Using AM05 in VASP, I looked for the pressure at which the lattice parameter a of AlRh (CsCl type) equals 2.9559 Å to within 0.0010 Å. The settings available to me were limited to 0, 1.5, 3, 4.5 and 6 GPa.

I started at 0 GPa and got 2.9695 Å. So far the value was too high. It is well established that pressure usually shortens the lattice parameters, so the next setting to try was 3 GPa, and it gave 2.9560 Å. Since this is within the tolerance, there was no need for another run.